A crystal with a set electron affinity, chosen from films with (110) faces that contain tellurium

This section searches 9 films with (110) faces that contain tellurium for one whose electron affinity is 3.876 eV, within 0.080 eV. Each candidate is calculated in turn with PBE in Quantum ESPRESSO. The crystal structures had been relaxed with PBEsol before these calculations.

Earlier calculations give the following band gap for each of the candidates.

\begin{tabular}{lrrr}
\hline
candidate & crystal structure & film & band gap (eV) \\
\hline
Zr3Sn3Te2S10(110) & – & 8 Å, Te at the surface & 0.31 \\
Cd5Te2S3(110) & – & 10 Å, Te at the surface & 0.93 \\
BaTe(110) & rock salt & 19.7 Å & 1.25 \\
Na2Te(110) & antifluorite & 10.2 Å & 2.14 \\
InTe(110) & C2/m & 8.3 Å & 0.43 \\
Pb5TeSe4(110) & C2/m & 8.2 Å & 0.98 \\
Pb5Te2Se3(110) & C2/m & 8.3 Å & 0.94 \\
SrTe(110) & rock salt & 18.7 Å & 1.44 \\
CdTe(110) & zinc blende & 13.8 Å & 1.29 \\
\hline
\end{tabular}

Since earlier results for films with (110) faces that contain tellurium show that those with a larger band gap mostly have a smaller electron affinity, the band gap of each candidate offered a guide to where its electron affinity would lie.

1. The first candidate is Zr3Sn3Te2S10(110), and its electron affinity comes out as 5.272 eV.
2. With the value too high, a candidate with a larger band gap follows. BaTe(110), whose band gap is 1.25 eV, gives 2.691 eV.
3. The last two results, joined by a straight line, point to a band gap of about 0.82 eV. Running Cd5Te2S3(110) (0.93 eV), the nearest remaining, gives 3.954 eV.

The crystal therefore meets the condition, and no further candidates need to be checked.